For CoPdO2 (R-3m), which pressure gives a mean nearest-neighbour distance of 1.911 Å, within 0.001 Å? Each run is an optB88-vdW calculation in CP2K. The set of possible settings is fixed. It consists of 0, 3, 6 and 12 GPa.

First run: 3 GPa, giving 1.932 Å. Because pressure usually brings the atoms closer together and the current value is too high, the next setting to try is 12 GPa. This yields 1.911 Å. The tolerance is met. The search stops here.